Let's find a crystal among 15 phosphorus-doped crystals that contain nitrogen whose change in volume per atom is -1.1 %, within 0.2 %. We run SevenNet with SevenNet-0 on one candidate at a time.

Here is the distance to the site's neighbours for each candidate, known from earlier calculations:

| candidate | crystal structure | defect | mean distance to neighbours (Å) |
|---|---|---|---|
| Hf3Ti2N5 | C2/m | P-doped, cell of 30 atoms | 2.38 |
| YN | rock salt | P-doped, cell of 32 atoms | 2.62 |
| Zr2SN2 | P6_3/mmc | P-doped, cell of 40 atoms | 2.98 |
| Hf4CN3 | R-3m | P-doped, cell of 32 atoms | 2.45 |
| HfN | rock salt | P-doped, cell of 32 atoms | 2.41 |
| ZrN | rock salt | P-doped, cell of 32 atoms | 2.46 |
| Zr3CN2 | P-6m2 | P-doped, cell of 36 atoms | 2.49 |
| Nb3CN2 | P-6m2 | P-doped, cell of 24 atoms | 2.43 |
| Na2LiC3N3O3 | Cm | P-doped, cell of 36 atoms | 1.61 |
| Th2SeN2 | I4/mmm | P-doped, cell of 25 atoms | 3.77 |
| Hf2CN | R-3m | P-doped, cell of 28 atoms | 2.47 |
| TiTaCN | R3m | P-doped, cell of 28 atoms | 2.38 |
| AlN | wurtzite | P-doped, cell of 36 atoms | 2.25 |
| TaNb2N3 | P-6m2 | P-doped, cell of 24 atoms | 2.41 |
| Ca6Pb2SeN | Fm-3m | P-doped, cell of 40 atoms | 2.75 |

Among phosphorus-doped crystals that contain nitrogen, earlier results show that a larger distance to the site's neighbours mostly comes with a smaller change in volume per atom. This guides which candidate we try next.

First up is P-doped AlN, with a change in volume per atom of 4.1 %. The result exceeds the target, so a larger distance to the site's neighbours is needed. P-doped Zr2SN2 has 2.98 Å and gives 0.1 %. The result exceeds the target. The next choice, P-doped Th2SeN2, has a larger distance to the site's neighbours of 3.77 Å and gives -1.2 %. That settles it: this is the crystal we were looking for, found after three runs.